**A target band gap among crystals that contain lithium**

Which of these 10 crystals that contain lithium has a band gap of 2.1 eV, within 0.1 eV? We calculate the band gap one candidate at a time with TPSS in VASP 6.6.1.

The table shows the formation energy of every candidate, taken from earlier calculations.

```
candidate   structure  formation energy (eV/atom)
Li6I3N          P-3m1                       −0.92
Li5HfAs2N      P4/mmm                       −0.80
NaLiTa2Se6       Cmmm                       −0.70
KLiTe          P4/nmm                       −1.14
Li5TiAs2N      P4/mmm                       −0.75
LiGaInPt        F-43m                       −0.51
CsLiTe         P4/nmm                       −1.14
NaLiTa2S6        Cmmm                       −0.89
LiRuN          P6_3mc                        0.00
Li6Br3N         P-3m1                       −1.15
```

Among crystals that contain lithium, a higher formation energy has mostly gone with a smaller band gap in earlier results. That guides which candidate we try.

For CsLiTe, the first candidate, the band gap is 2.6 eV.

Since that is too high, we choose Li6I3N, with a higher formation energy of −0.92 eV/atom, and obtain 2.2 eV.

So this crystal is the one we were looking for.